# Finding the thickness of a film with (110) faces that gives MgSiN2 (I-42d) its wanted ionisation energy

We ask at which thickness of a film with (110) faces the ionisation energy of MgSiN2 (I-42d) reaches 5.00 eV, within 0.01 eV, and answer this with calculations using PBE in VASP 6.6.1. We restrict the runs to 4.9, 6.5, 8.2 and 9.8 Å, and no intermediate settings are computed.

The first run, at 9.8 Å, gives 5.30 eV. With the first run at the edge of the range and its value too high, every remaining candidate lies on one side. The search turns to 6.5 Å and obtains 5.21 eV.

A further step in the same direction, to 4.9 Å, follows and gives 5.00 eV. With this result inside the tolerance, the search concludes.